## Finding the pressure that gives Sr2HfSnO6 (P4/mmm) a chosen lattice parameter c

The question is which pressure brings the lattice parameter c of Sr2HfSnO6 (P4/mmm) to 8.1467 Å, within 0.0040 Å. Runs with CHGNet 0.3.0 in the chgnet package are used to find it. Each calculation must use one of the settings 0, 1.5, 3 and 4.5 GPa. Settings outside this list are not available.

A first calculation is made at 1.5 GPa. It yields 8.1962 Å. It is known that pressure usually shortens the lattice parameters. With the current value too high, this fixes the side on which the next setting lies. The run at 3 GPa gave 8.1682 Å. A linear estimate puts the target at roughly 4.2 GPa. The nearest setting, 4.5 GPa, gives 8.1477 Å. This value is within the tolerance. The search ends after three runs.